## Tuning the density of YSc7N8 (P2/m) through the biaxial strain in the (001) plane

For YSc7N8 (P2/m), the aim is a density of 4.721 g/cm³, within 0.020 g/cm³, and the quantity to be varied is the biaxial strain in the (001) plane. The calculations were carried out at the PBEsol level in VASP. Calculations are, however, available only at -4.5, -3, -1.5 and 0 %, so the answer must be drawn from these settings alone.

At 0 %, the calculation yields 4.622 g/cm³.

It is known that stretching a crystal usually lowers its density. As the result obtained so far is too low, the search moves accordingly to −3 %, where the value is 4.842 g/cm³.

Drawing a straight line through the two most recent results, one expects the target at roughly −1.4 %. At −1.5 %, the nearest available setting, the value is 4.729 g/cm³.

With the target met to within the tolerance, nothing further is required.